### Al5GaAs3P3 (P3m1): adjusting biaxial strain in the (0001) plane to reach a given volume per atom

This entry determines, by r2SCAN calculations in the unnamed plane-wave code, the biaxial strain in the (0001) plane at which Al5GaAs3P3 (P3m1) attains a volume per atom of 22.37 Å³ within 0.07 Å³. For this question I am restricted to runs at -2, -1, 0, +1 and +2 %.

I start at 0 % and obtain 21.65 Å³. The value so far is too low. Since stretching a crystal usually gives it more volume, I move to +1 %, which gives 21.98 Å³. On a straight line through the last two runs the target lies at about +2.2 %, so I go to +2 %, the nearest setting on offer. It gives 22.32 Å³. This result lies close enough to 22.37 Å³, and the search ends after three runs.